### Setting the lattice parameter c of CF4 (C2/c) through adjustment of the pressure

The question addressed here is which pressure gives CF4 (C2/c) a lattice parameter c of 7.338 Å, to within 0.050 Å. Runs are carried out with HSE06+D3 in VASP. The set of permitted settings is limited to 0, 2, 4, 6 and 8 GPa, and any run must use one of these.

At 6 GPa, the starting point, the result is 7.489 Å.

The value so far is too high. Since pressure usually shortens the lattice parameters, the next setting lies on the side this indicates, and 8 GPa gives 7.368 Å. The target is reached to within tolerance, and the search ends.